This report follows a search among 12 crystals that contain sulfur. The target is a transverse speed of sound of 1.61 km/s within 0.06 km/s, and we calculate each candidate with MACE-MPA-0 in MACE 0.3.16. For every candidate, the mean atomic mass is known in advance. The table lists it.

```
candidate   structure  mean atomic mass (u)
Al4FeHgS8       F-43m                  44.3
Mg3PbS4         Pm-3m                  51.0
Sr3SiS           Imma                  64.6
SiGeS4           P2_1                  38.2
MnZnSeS            Cm                  57.8
Cd4SeS3         P-43m                  78.1
Cr3FeS8           R-3                  39.0
Ba2ZrTiS6       Fm-3m                  60.6
CuAg3SO           R3m                  72.5
Mn2Hg2SeS3        R3m                  85.8
HfPtSe2S2        Imm2                  99.3
BaPbSO6         F-43m                  52.5
```

Earlier results for crystals that contain sulfur show that those with a higher mean atomic mass mostly have a lower transverse speed of sound, and this guides the choice.

We start with Al4FeHgS8, which gives 2.93 km/s. Too high. We therefore turn to CuAg3SO, whose mean atomic mass is higher at 72.5 u, and obtain 0.95 km/s. By linear estimate from the last two results, the target lies near a mean atomic mass of 63.1 u. The closest remaining candidate, Sr3SiS at 64.6 u, gives 1.61 km/s. With this result the crystal matches 1.61 km/s, and the search stops after three runs.